Picking one of the crystals of space group Pmmm by its maximum zone-centre phonon frequency without LO shift

We have 12 crystals of space group Pmmm. We want one with a maximum zone-centre phonon frequency without LO shift of 714.8 cm⁻¹, give or take 10.0 cm⁻¹. Each candidate is calculated in turn with PBEsol in VASP. The following table lists the volume per atom of the candidates. All values come from earlier calculations.

| candidate | volume per atom (Å³) |
|---|---|
| TiTaCu2 | 14.1 |
| Ti3MoSi4 | 14.1 |
| Nb2AlCu | 15.5 |
| FeCoPdPt | 13.0 |
| AgSbS2 | 23.7 |
| Mg3HgF8 | 12.6 |
| AlCuIr | 16.1 |
| HfTi3C2N2 | 10.2 |
| TiPtSi2 | 13.9 |
| Mg3ZnF8 | 11.1 |
| CoIrRuW | 13.2 |
| Mg3CdF8 | 12.1 |

The trend holds within crystals of space group Pmmm. Earlier results link a larger volume per atom to a lower maximum zone-centre phonon frequency without LO shift in most cases. So the volume per atom guides the choice.

Starting with FeCoPdPt, we obtain 230.7 cm⁻¹. Below the target, so we move to a smaller volume per atom. HfTi3C2N2 (10.2 Å³) yields 719.5 cm⁻¹. This is the crystal we were looking for. Its result matches the target, 714.8 cm⁻¹.